**Zn2NiPd (P4/mmm): tuning the transverse strain through the strain along [110] under uniaxial stress**

We seek the strain along [110] under uniaxial stress at which Zn2NiPd (P4/mmm) has a transverse strain of -0.455 %. A deviation of 0.070 % is accepted. The transverse strain is calculated with PBE, using VASP 6.6.1. Runs are possible at -1.6, -0.8, +0.8 and +1.6 %, and at no other setting.

A first calculation at +0.8 % yields -0.245 %.

So far the result is too high. It is known that a crystal that is stretched in one direction usually shrinks across it. The search therefore moves to +1.6 %. The value there is -0.465 %. This is within the tolerance. No further run is needed.